To determine the biaxial strain in the (010) plane at which Ni2Pt2Si3Ge (Pm) attains a volume per atom of 14.19 Å³, within 0.02 Å³, a series of PBE calculations was carried out in VASP. Calculations are available only at -2, -1, 0, +1 and +2 %, so the search is confined to these settings.

At −1 %, the initial run yields 14.08 Å³. It is known that stretching a crystal usually gives it more volume. As the result so far was too low, the search continued with 0 %, yielding 14.20 Å³. That result falls within the tolerance, which brought the search to an end.